# Biaxial strain in the (010) plane and the density of Ca3SbP (Pmm2)

At which biaxial strain in the (010) plane does the density of Ca3SbP (Pmm2) reach 2.59 g/cm³, within 0.01 g/cm³? PBE calculations in CP2K answer this. The answer is limited to the computed settings, which are -2.25, -1.5, -0.75 and 0 %.

First run: -1.5 %, giving 2.62 g/cm³. The last result is too high. As stretching a crystal usually lowers its density, the next candidate is 0 %, whose run gives 2.56 g/cm³. By linear estimate from the last two runs, the target lies near -0.75 %. The run at -0.75 %, the closest setting available, gives 2.59 g/cm³. This satisfies the tolerance. No more settings are tried.

All runs described above are listed below in the order in which they were made.

| strain (%) | density (g/cm³) |
|---|---|
| -1.5 | 2.62 |
| 0 | 2.56 |
| -0.75 | 2.59 |